### Finding a crystal with a chosen volume per atom among crystals that contain bismuth

Among 14 crystals that contain bismuth, we are looking for one whose volume per atom is 17.99 Å³, to within 1.00 Å³. Each candidate is calculated in turn with PBEsol in VASP. The mean atomic mass of the candidates is already available and is listed here.

| candidate | structure | mean atomic mass (u) |
|---|---|---|
| AuBiPI | R3m | 141 |
| BiSbSe3 | Pnma | 114 |
| Ca2ZrMnBi4 | P-4m2 | 133 |
| ScAl2BiO6 | P-3m1 | 40 |
| Sc3BiO6 | R32 | 44 |
| BaNaHfBiO6 | F-43m | 64 |
| NdBi2BrO4 | P4/mmm | 88 |
| InBi | zinc blende | 162 |
| In4Bi3Sb | I4mm | 151 |
| Cs2TlBiCl6 | Fm-3m | 89 |
| Ti2RuBiO6 | R3 | 50 |
| MgMnBi2 | P4/nmm | 124 |
| NaTi2BiO6 | P4mm | 42 |
| Cs2AgBiSb2 | P-4m2 | 138 |

For crystals that contain bismuth, earlier results point to a simple trend: the mean atomic mass and the volume per atom tend to rise together, so a higher mean atomic mass mostly means a larger volume per atom. That trend guides our choice. First up is NaTi2BiO6. Its volume per atom is 12.20 Å³. The result is below the target. We therefore move to a higher mean atomic mass and try BaNaHfBiO6 (64 u), which gives 14.15 Å³. A straight line through the last two results puts the target at a mean atomic mass of about 107 u. Of the candidates left, BiSbSe3 comes nearest (114 u), and it gives 26.91 Å³. A linear estimate from the last two results suggests a mean atomic mass of roughly 79 u. NdBi2BrO4, with 88 u, is the nearest candidate left, and its result is 17.44 Å³. That makes this crystal the one we wanted, and the search is done.